The aim is to find, among 11 crystals that contain oxygen, one whose density is 5.3 g/cm³ to within 0.2 g/cm³. Each candidate is calculated in turn with MACE-MPA-0, using MACE 0.3.16.

The following table gives the known mean atomic mass of each candidate.

```
candidate,structure,mean atomic mass (u)
Zr2HfSiO8,R-3m,43
LuScGe2O7,C2,43
YCrO3,Pnma,38
Sr4TaRhO8,C2/m,54
TaPb2BiO6,Pmm2,90
BaLaSn2O6,R32,61
ZrSiO4,P-3m1,31
ZrSi2GeO8,I-42m,29
Ca12SiSn3O4,Im-3m,46
Lu2ScAlO6,P4/mmm,52
Sc2Zn2AlGaO8,Pm,32
```

Earlier results for crystals that contain oxygen show that those with a higher mean atomic mass mostly have a higher density, which helps choose where to look next.

Our first calculation is for ZrSi2GeO8 and gives 4.7 g/cm³. Below the target. Sc2Zn2AlGaO8 has a higher mean atomic mass, 32 u, and gives 4.6 g/cm³. The step to Sc2Zn2AlGaO8 went against expectations and away from the target. The mean atomic mass alone does not decide the outcome, and we continue from here. To raise the result, a crystal with a higher mean atomic mass is required, and YCrO3, with 38 u, is selected. It gives 5.5 g/cm³. So this is the one, and no further candidates need checking.